### The strain along [100] under uniaxial stress at which Sc7AlN8 (C2/m) reaches a set volume per atom

The task is to find the strain along [100] under uniaxial stress at which the volume per atom of Sc7AlN8 (C2/m) reaches 10.979 Å³, within 0.020 Å³. Calculations with PBEsol in VASP 6.6.1 answer this. Calculations are available only at -2.4, -1.2, 0, +1.2 and +2.4 %.

At 0 %, the first run gives 10.863 Å³.

A result that is too low calls for a change of setting. The change is chosen because stretching a crystal usually gives it more volume. +1.2 % is taken next. It yields 10.937 Å³.

A linear estimate from the last two runs puts the target near +1.9 %. The closest setting that can be used is +2.4 %. The run there gives 11.013 Å³.

No setting meets the tolerance. The target of 10.979 Å³ falls between the results for +1.2 % and +2.4 %. These two settings are neighbours. +2.4 % comes closest, at 11.013 Å³. Linear interpolation puts the target at about +1.9 %.